## Picking one of the crystals that contain neodymium to match a shear modulus

Which of these 11 crystals that contain neodymium reaches a shear modulus of 62.41 GPa, to within 3.00 GPa? Candidates were calculated one by one, PET-OMat-S in UPET 0.3.1.

The mean nearest-neighbour distance of each candidate is known from earlier calculations:

| candidate | mean nearest-neighbour distance (Å) |
|---|---|
| NdIrGe3 (I4mm) | 2.59 |
| LaNdH6 (R-3m) | 2.36 |
| LiNd2AgSb4 (P-4m2) | 3.01 |
| NdFeCuSi3 (P-6m2) | 2.53 |
| Nd2Fe3Ru3Si4 (P2/m) | 2.50 |
| NdB6 (Pm-3m) | 1.85 |
| Li2NdSm (Heusler) | 3.30 |
| NdMo6Te8 (R-3) | 2.76 |
| NdNiO3 (cubic perovskite) | 2.07 |
| KNdMgHg (F-43m) | 3.43 |
| LaNdBi2 (R-3m) | 3.29 |

Previous results for crystals that contain neodymium say that a larger mean nearest-neighbour distance mostly means a lower shear modulus, at least within this group. The search relies on that.

Starting with Nd2Fe3Ru3Si4, the shear modulus comes out as 74.65 GPa.

Above target, so the next candidate has a larger mean nearest-neighbour distance: NdMo6Te8 at 2.76 Å. It gives 31.23 GPa.

A straight line through the last two results puts the target at a mean nearest-neighbour distance of about 2.57 Å. The closest remaining candidate is NdIrGe3 (2.59 Å), which gives 38.35 GPa.

That is below target. Next is NdFeCuSi3, with a smaller mean nearest-neighbour distance of 2.53 Å. Result: 64.37 GPa.

That is close enough to 62.41 GPa to be within the tolerance, so this crystal is the one sought.